## Among crystals that contain indium, one crystal with the wanted effective electron mass

One at a time, 14 crystals that contain indium are examined with LDA in GPAW 26.7.0 to find a crystal whose effective electron mass comes to 0.21 mₑ, within 0.01 mₑ. All structures entered the calculations already relaxed, the relaxation having been done with PBEsol.

For each candidate, the band gap is already known from previous calculations:

```
candidate	structure	band gap (eV)
Al3InO6	Cm	1.48
LiInO2	P4_12_12	1.68
InAlSb2	P-4m2	0.36
Sc3InO6	Cm	3.48
AlInO3	Cm	2.00
YAl2InO6	P-3m1	2.63
Al2InAsP2	P3m1	1.31
Ga2In2AsP3	Amm2	0.48
In3BP4	P-43m	0.49
Ga4InN5	I-4	1.33
AlInS3	P6_3/mmc	0.98
AlInCu2Te4	I-4	0.43
Al4GaInAs6	P3m1	0.46
Y3Al2InN6	P31m	1.21
```

In crystals that contain indium, as earlier calculations show, a larger band gap mostly coincides with a larger effective electron mass. The search takes this tendency as its guide.

The first candidate is Sc3InO6, whose effective electron mass comes out as 0.67 mₑ.

With the value above the target, AlInS3 is chosen for its smaller band gap of 0.98 eV. Its result is 0.14 mₑ.

The target should lie near a band gap of 1.31 eV, by a straight line through the last two results. Al2InAsP2 has 1.31 eV, the nearest value left. The calculation gives 0.34 mₑ.

Linear estimation gives a band gap of about 1.10 eV for the target. Among the candidates left, Y3Al2InN6 lies nearest at 1.21 eV, and its result is 0.24 mₑ.

The results gathered so far, read alongside the guiding rule, place the band gap of the sought crystal somewhere between 0.98 eV and 1.21 eV. No untested candidate sits within those bounds, and so the search ends here. The closest value came from Y3Al2InN6, with 0.24 mₑ.